This search looks for the strain along [100] under uniaxial stress that gives YInN2 (C2/m) a band gap of 0.62 eV, within 0.01 eV. Each run is a calculation with PBEsol in VASP 6.6.1. The calculations could be run only at -2, -1, 0, +1 and +2 %.

The first run, at 0 %, gives 0.56 eV.

Too low, then. One point alone does not reveal the direction, so the next run is at +1 %. It returns 0.52 eV.

The change went the wrong way. The next run reverses course to -1 %. It returns 0.59 eV.

Drawing a straight line through the last two results points to about -1.9 %. The closest setting we can use is -2 %. It gives 0.62 eV.

That is within the tolerance, so the search ends here.